Goal: a volume per atom of 12.60 Å³, within 0.60 Å³, among 12 crystals that contain gadolinium. Candidates are calculated singly with PBE+U in VASP.

Each candidate comes with its mean atomic mass, which is already known:

| candidate | structure | mean atomic mass (u) |
|---|---|---|
| Gd2Co2IrGe5 | Ima2 | 98.77 |
| Gd5Ge2Sb2 | Cmce | 130.56 |
| GdTi2F11 | Ibam | 33.00 |
| Gd2Ga5Cu3 | Ibam | 85.38 |
| Gd3NbSb5 | P6_3/mcm | 130.38 |
| BaGd2Te4 | Pnma | 137.46 |
| Gd3ReC7 | Cmcm | 67.46 |
| GdMn4Zn8 | I4/mmm | 69.23 |
| GdAu4B | P6/mmm | 159.32 |
| GdGaPd2 | Pnma | 109.95 |
| Gd2Ir2S2O5 | I4/mmm | 76.64 |
| Gd2Cr3Co14 | R-3m | 68.19 |

The choice of candidate rests on a trend from earlier results for crystals that contain gadolinium. Those with a higher mean atomic mass mostly show a larger volume per atom.

First comes GdGaPd2, whose volume per atom is 18.97 Å³.

This is too high, so the next candidate has a lower mean atomic mass: Gd2Ir2S2O5, at 76.64 u. It gives 16.23 Å³.

Above the target: the next choice is Gd3ReC7, with a lower mean atomic mass of 67.46 u, giving 12.95 Å³.

This crystal is the one sought, and the search ends.